Here the question is which of 13 crystals of space group C222_1 reaches a density of 3.008 g/cm³ within 0.100 g/cm³, answered by calculating one candidate at a time with SevenNet-0 in SevenNet 0.13.0. The table that follows gives the mean atomic mass of each candidate, known in advance.

| candidate | mean atomic mass (u) |
|---|---|
| Li2BeSiO4 | 14 |
| HfSiO4 | 45 |
| GeO2 | 35 |
| TiSiO4 | 23 |
| NaLiAl2O4 | 18 |
| MgZn2O3 | 34 |
| AlGaIn3P5 | 60 |
| ZrSiO4 | 31 |
| GaPO4 | 27 |
| In3As2P | 88 |
| TiO2 | 27 |
| BaCaSi4 | 48 |
| SiPbO4 | 50 |

Among crystals of space group C222_1, a higher mean atomic mass has mostly gone with a higher density in earlier results, and the choice of candidates follows this trend.

The search opens with TiSiO4, whose density comes out at 1.989 g/cm³. Below target. Next is HfSiO4, chosen for its higher mean atomic mass (45 u), with the result 3.478 g/cm³. A straight line through the last two results puts the target at a mean atomic mass of about 38 u. Of the remaining candidates, GeO2 comes nearest (35 u) and gives 3.418 g/cm³. Too high. A crystal with a lower mean atomic mass is chosen, GaPO4 (27 u), and gives 3.015 g/cm³. The search thus ends with this crystal, which meets the target within the tolerance.